Aim of this series: the biaxial strain in the (001) plane giving ZnGeP2 (I-42d) a density of 4.13 g/cm³ within 0.01 g/cm³, found from runs with PBE in GPAW. Runs were possible only at -3, -2, -1 and 0 %.

Run 1 was made at -3 % and gave 4.18 g/cm³. Result too high. Because stretching a crystal usually lowers its density, the search moved to -2 %, which returned 4.13 g/cm³. That met the target within the tolerance. The search was closed after two runs.